The task is to find, among 12 crystals of space group F-43m, a crystal with an elastic constant C11 of 284 GPa, to within 7 GPa, calculating one candidate at a time with MACE-MPA-0 in MACE. Here is the volume per atom for each candidate, taken from earlier calculations:

```
candidate,volume per atom (Å³)
MnGaFePt,13.777
TaCo4W,12.356
TaAlCoAg,14.970
TiNi4SiO8,10.126
InNi2Ag,15.044
TiAlIr4,16.017
AuPdPtSn,17.570
LiTi4TlO8,12.245
Al4CdCuO8,10.332
AlNiWMo,14.067
CdPtRhBi,19.286
Mg4SiSnO8,10.807
```

For crystals of space group F-43m, earlier results show that the volume per atom and the elastic constant C11 mostly move in opposite directions, with a larger volume per atom going along with a lower elastic constant C11, and that guides the search.

First up is AuPdPtSn, which gives 128 GPa. Since that is too low, LiTi4TlO8, with a smaller volume per atom of 12.245 Å³, is next. Result: 150 GPa. The value is too low. The next choice is therefore TiNi4SiO8, which has a smaller volume per atom of 10.126 Å³, and its result is 280 GPa. So this is the crystal we were looking for.